We calculate the effective electron mass of Ti3GeO8 (P312) with PBEsol in VASP at several values of the strain along [0001] under uniaxial stress, and stop when it reaches 1.582 mₑ within 0.004 mₑ. We restrict the search to -4.5, -3, -1.5 and 0 %, since the setup allows runs at these settings only.

At 0 %, the first calculation yields 1.493 mₑ. Because the first run starts at the end of the available range and falls short of the target, the search continues only on the remaining side. Setting −1.5 % follows and yields 1.507 mₑ.

The change goes the right way but does not reach the target yet. A run further on, at −3 %, gives 1.537 mₑ. A straight line through the last two runs reaches the target at about −5.3 %. The nearest available setting is −4.5 %, and it gives 1.581 mₑ. That meets the tolerance, and the search for 1.582 mₑ ends here.